**Dependence of the minimum direct gap of Hg6TeSe2S3 (single layer) on biaxial strain in its plane**

At which biaxial strain in its plane does Hg6TeSe2S3 (single layer) attain a minimum direct gap of 0.499 eV, within 0.005 eV? The question was addressed by a series of SCAN calculations in VASP. The geometries were taken from an earlier relaxation with r2SCAN. Runs can be carried out at 0, +0.8, +1.6 and +2.4 % and at no other settings.

An initial calculation at 0 % resulted in 0.429 eV. The first run was made at the extreme end of the available settings, and its result was too low. Only settings on one side therefore remain, and +1.6 % was taken next. It gave 0.502 eV. This lies within the tolerance, and the search was completed.